Among 9 crystals of three elements, the target is a band gap of 1.0 eV to within 0.2 eV. Calculations use GLLB-SC in GPAW and treat one candidate at a time. Lattice parameters and atomic positions were fixed at the values from an r2SCAN relaxation. Known values of mean atomic mass for all candidates:

\begin{tabular}{lrr}
\hline
candidate & structure & mean atomic mass (u) \\
\hline
HfSnO4 & P4/nbm & 60 \\
KCaI3 & P4/mbm & 92 \\
BaCu2S2 & I4/mmm & 66 \\
Al3InP4 & Pmm2 & 40 \\
ZrSi3O8 & P3 & 25 \\
GeSnS4 & I-4 & 53 \\
CsGeI3 & cubic perovskite & 117 \\
Ca2AuSb & Heusler & 100 \\
Al2GaAs3 & I-4m2 & 58 \\
\hline
\end{tabular}

The search draws on a trend seen earlier for crystals of three elements: a higher mean atomic mass mostly comes with a smaller band gap.

The first candidate is Al3InP4, with a band gap of 2.6 eV.

The result exceeds the target. Moving to a higher mean atomic mass, we take Al2GaAs3 (58 u), which gives 2.2 eV.

Joining the last two results by a straight line gives a mean atomic mass of roughly 112 u. Among those left, CsGeI3 is nearest at 117 u. It yields 0.9 eV.

This is the crystal the search was looking for.